## Biaxial strain in the (001) plane as a route to a target strain normal to the plane in TiN (rock salt)

For TiN (rock salt), the aim is a strain normal to the plane of -0.43 %, within 0.08 %, and the biaxial strain in the (001) plane needed for it is sought through calculations with PET-OMAD-S in UPET 0.3.1. Runs could be performed at -2, -1, +1 and +2 % and at no other settings.

At -1 %, the first run yields 0.44 %. The value so far was too high. Since a crystal that is stretched in a plane usually gets thinner across it, the next run moved to +2 %, which gave -0.83 %. The last two runs, joined by a straight line, point to about +1.1 %. The closest available setting, +1 %, gives -0.42 %. The result falls within the tolerance, which concluded the search.